### Worked exercise: finding the strain along [111] under uniaxial stress that gives C (diamond) a chosen mean nearest-neighbour distance

The mean nearest-neighbour distance of C (diamond) depends on the strain along [111] under uniaxial stress. We look for the strain along [111] under uniaxial stress at which it equals 1.5226 Å, within 0.0020 Å. All runs use PBEsol in the unnamed plane-wave code. Runs are possible only at the settings -2.4, -1.2, 0, +1.2 and +2.4 %.

We begin at 0 %. The result is 1.5388 Å. Physics helps here: stretching a crystal usually moves its atoms apart. The current value is too high. So we move to −1.2 %. Its result is 1.5222 Å. The value matches the target within the tolerance. The search is complete after two runs. For exactly 1.5226 Å, interpolation between the runs suggests about −1.17 %.